The mean nearest-neighbour distance of BaSrCl2F2 (Imma) as a function of strain along [001] under uniaxial stress: search for the target value

The strain along [001] under uniaxial stress at which the mean nearest-neighbour distance of BaSrCl2F2 (Imma) reaches 2.7369 Å within 0.0007 Å is sought. It is determined by r2SCAN calculations with VASP. The settings available for runs are limited to -0.75, 0, +0.75 and +1.5 %.

Starting at 0 %, the result is 2.7446 Å. It is known that stretching a crystal usually moves its atoms apart. With the current value too high, -0.75 % was therefore chosen next, and 2.7370 Å was obtained. This is within the tolerance, and the search ends.